Among 8 crystals that contain sodium, one is sought whose band gap equals 1.02 eV within 0.06 eV. The candidates are calculated one after the other with PBE+D4 in the unnamed code.

The volume per atom of each candidate is known from earlier calculations and is listed below.

```
candidate         volume per atom (Å³)
Na2Te (P6_3/mmc)                 27.29
Na2S (P6_3/mmc)                  20.17
CsNaH2O2 (Pm)                    19.00
Na2O (P6_3/mmc)                  13.41
CsRbNa2H4O4 (Cm)                 17.68
RbNaH2O2 (Pm)                    16.62
NaCuH2O2 (C2)                    11.35
Na2Se (P6_3/mmc)                 22.65
```

Among crystals that contain sodium, the band gap has in earlier results mostly fallen as the volume per atom rises, and the search is guided accordingly.

For Na2S, the first candidate, the calculation gives 1.76 eV. Since the value is too high, a candidate with a larger volume per atom is chosen, namely Na2Te (27.29 Å³). The calculation gives 1.02 eV. The result matches the target of 1.02 eV within the tolerance, so this crystal is the one looked for, found after two runs.